The goal is a band gap of 1.9 eV, within 0.1 eV. We test 9 crystals that contain aluminium one by one, using optB88-vdW in Quantum ESPRESSO 7.5. All geometries had been optimized with PBE before this work. The known mean atomic masses of the candidates are as follows.

```
candidate         mean atomic mass (u)
AlInAsN (R3m)                       58
AlGaO3 (R3c)                        29
AlGaO3 (R-3)                        29
TaAlO4 (Cmmm)                       45
Al2GaAs2P (P3m1)                    51
YAlIn2 (P4/mmm)                     86
GaAlN2 (Pmc2_1)                     31
Y2Al5In (I4/mmm)                    53
Y2AlIn5 (I4/mmm)                    97
```

Among crystals that contain aluminium, those with a higher mean atomic mass mostly have a smaller band gap, according to earlier results. The search uses this trend.

A first calculation, for YAlIn2, gives 0.0 eV. Since this is too low, a crystal with a lower mean atomic mass is taken next: AlInAsN, with a mean atomic mass of 58 u, which gives 0.0 eV. Since the value is too low, we try AlGaO3 (R3c). Its mean atomic mass of 29 u is lower. The result is 3.6 eV. The last two results suggest, by a linear estimate, a mean atomic mass of about 43 u. TaAlO4 is closest among those left, at 45 u. It yields 1.9 eV. The tolerance is met. The search is complete after four runs.